Problem: at which biaxial strain in the (0001) plane does the minimum direct gap of Al4Se3S (P3m1) reach 2.083 eV, within 0.040 eV? We answer this with PBE+rVV10L calculations in VASP 6.6.1. Structural relaxation was not part of these runs: it had been done before with r2SCAN+D3(BJ). Calculations are available only at the following settings: 0, +0.8, +1.6 and +2.4 %.

At 0 %, the first result is 2.151 eV. Our first choice was an extreme setting, and it produced a value that is too high. Only one side of the range is left to search. Running +1.6 % gives 1.783 eV. The target lies between the results at 0 % and +1.6 %, so we try +0.8 %, which lies between them. It gives 1.964 eV. No setting meets the target of 2.083 eV. Its value falls between the results for 0 % and +0.8 %, which are neighbours, but both miss it. Of the two, 0 % comes closest at 2.151 eV, and linear interpolation places the target at about +0.29 %.